### Picking out one of the crystals that contain lead by its maximum zone-centre phonon frequency without LO shift

The question is which of 13 crystals that contain lead reaches a maximum zone-centre phonon frequency without LO shift of 274.96 cm⁻¹, give or take 30.00 cm⁻¹. Each candidate gets its own PBE calculation in the unnamed code. Earlier calculations give us the volume per atom for each candidate, listed here:

| candidate | structure | volume per atom (Å³) |
|---|---|---|
| SiGe2Pb | R3m | 27.3 |
| HfTiPb2O6 | P4mm | 14.0 |
| SnPb | R-3m | 30.1 |
| ZrTi2Pb3O9 | P-3m1 | 13.4 |
| ZrTiPb2O6 | I4/m | 13.4 |
| ZrSn2Pb3O9 | P-3m1 | 14.3 |
| K2SiPbTe4 | C2/m | 34.3 |
| Sr2SnPbO6 | P4/mmm | 14.8 |
| Sr2NbPbO6 | P4/mmm | 15.2 |
| Hf3Pb3N8 | Imm2 | 14.7 |
| PtRhPb4 | I422 | 23.7 |
| ZrTi2Pb3O9 | P4mm | 14.4 |
| ZrTi2Pb3O9 | Cmm2 | 14.3 |

In crystals that contain lead, the trend from earlier results is that the maximum zone-centre phonon frequency without LO shift is mostly lower where the volume per atom is larger. We'll let that guide the choice.

First up is ZrTi2Pb3O9 (P-3m1): 802.24 cm⁻¹.

Since the result is above the target, we pick SiGe2Pb with its larger volume per atom of 27.3 Å³. That gives 342.51 cm⁻¹.

From a straight line through the last two results, the target sits at about 29.3 Å³ in volume per atom. Nearest of the remaining candidates is SnPb (30.1 Å³), which gives 77.03 cm⁻¹.

Think of it as a window on volume per atom, from 27.3 Å³ up to 30.1 Å³. The results so far, together with the rule behind the search, say the crystal for 274.96 cm⁻¹ belongs in there. No candidate we still have untried is inside the window. SiGe2Pb is the closest, with 342.51 cm⁻¹.